I searched for the pressure at which the maximum zone-centre phonon frequency without LO shift of ZnSe (zinc blende) comes to 216 cm⁻¹, with a tolerance of 1 cm⁻¹, running MACE-MPA-0+D3(BJ) in MACE 0.3.16. Runs are only possible at 0, 0.5, 1 and 2 GPa, so I'll stick to those.

I started at 0 GPa and got 205 cm⁻¹. A run at one limit of the range gave a value that is too low. The search can only move inward from there. Next comes 0.5 GPa, with a result of 208 cm⁻¹. Linearly, the last two runs point to about 1.83 GPa. I used 2 GPa, the nearest available setting, which comes out at 217 cm⁻¹. That falls inside the tolerance, and the search took three runs in total.